## Which of the crystals of space group Fm-3m has the wanted maximum zone-centre phonon frequency without LO shift

The maximum zone-centre phonon frequency without LO shift of 16 crystals of space group Fm-3m is not yet known. One with 825.37 cm⁻¹, within 30.00 cm⁻¹, is wanted. They are calculated one at a time with PBE in Quantum ESPRESSO 7.5.

Earlier calculations provide the mean nearest-neighbour distance of every candidate. The table shows them.

```
candidate   mean nearest-neighbour distance (Å)
Cs2PbF6                                  2.3848
Ba2HfTiO6                                2.1974
TaNb3                                    2.8703
Na3P                                     3.0312
Ca3Cd                                    3.5095
Li3As                                    2.6570
Ba2ZrPbO6                                2.2901
Ba2ScNbO6                                2.2102
Ba2NiMoO6                                2.1461
BiF3                                     2.5037
Sr2TaAlO6                                2.1079
ZrNiF6                                   2.0162
LaSc3                                    3.2942
Cs2AgSbCl6                               2.9160
ZrZn3                                    2.7690
LuScAl2O6                                1.9785
```

In crystals of space group Fm-3m, mean nearest-neighbour distance and maximum zone-centre phonon frequency without LO shift mostly move in opposite directions, according to earlier results. So a larger mean nearest-neighbour distance points to a lower maximum zone-centre phonon frequency without LO shift. This guides the choice.

1. The search starts with TaNb3, whose maximum zone-centre phonon frequency without LO shift is 203.98 cm⁻¹.
2. The result is below the target, so a crystal with a smaller mean nearest-neighbour distance comes next. This is LuScAl2O6, with 1.9785 Å. Its result is 897.50 cm⁻¹.
3. A straight line through the last two results puts the target at a mean nearest-neighbour distance of about 2.0713 Å. Of the candidates left, Sr2TaAlO6 is closest, at 2.1079 Å. It gives 834.19 cm⁻¹.

This crystal is the one sought. No further candidates need checking.